# Search among crystals of space group P3m1 that contain tellurium for a wanted maximum zone-centre phonon frequency without LO shift

One candidate at a time, the maximum zone-centre phonon frequency without LO shift is calculated with LDA in CP2K until one of 12 crystals of space group P3m1 that contain tellurium gives 181 cm⁻¹ within 7 cm⁻¹.

Volume per atom of each candidate, from earlier calculations:

```
candidate,volume per atom (Å³)
Mo4Te7Se,24.097
CdHg2Te2S,30.593
Ga4Te2SeS,25.702
AgInTe2,32.725
Zn4TeSe3,23.174
AlGe2SbTe5,27.176
Hg4TeSe3,29.560
CuSbTe2,30.373
Mo2TeSe3,20.863
Cd4TeSe3,29.018
In4Te2SeS,30.530
Mo2TeSe2S,20.097
```

Guide for the search: in crystals of space group P3m1 that contain tellurium, earlier results pair a larger volume per atom mostly with a lower maximum zone-centre phonon frequency without LO shift.

The first candidate, Zn4TeSe3, gives 246 cm⁻¹. Since the value is above the target, AlGe2SbTe5 follows, with its larger volume per atom of 27.176 Å³. It gives 274 cm⁻¹. AlGe2SbTe5 does not follow the rule of thumb: its result is further from the target. Other factors besides the volume per atom play a part. Since the value is above the target, AgInTe2 follows, with its larger volume per atom of 32.725 Å³. It gives 184 cm⁻¹. This crystal is the one sought. Search complete.